We sought, among 11 crystals of space group Pmm2, a crystal with a net spin moment per atom of 0.854 μB to within 0.040 μB. Candidates were calculated one after another with PBEsol using GPAW.

Earlier calculations provide the density of states near the Fermi level for all candidates, as summarised below.

```
candidate,DOS within 0.2 eV of the Fermi level (states/eV per atom)
Ti3TaN4,0.65
Co6PdRu,1.12
CsTiSeO,0.50
Al4Co2NiIr,0.51
TiTlSeO,0.56
VAgSeO,0.47
BaVSO2,0.41
Mn2Co3Ni3,1.38
Fe2Ni4PtIr,0.99
CoNi2Pd,1.40
Co2AgSn,1.32
```

Among crystals of space group Pmm2, a higher density of states near the Fermi level has mostly been found together with a larger net spin moment per atom in earlier results, and the selection of candidates was guided accordingly.

The calculation for TiTlSeO, taken first, gives 0.056 μB.

The value lies below the target. The next candidate, Co2AgSn, has a higher density of states near the Fermi level of 1.32 states/eV per atom and gives 0.561 μB.

As the result falls short of the target, we turned to a crystal with a higher density of states near the Fermi level, namely CoNi2Pd (1.40 states/eV per atom), which yields 0.869 μB.

This crystal thus satisfies the target of 0.854 μB within the tolerance and is the one sought.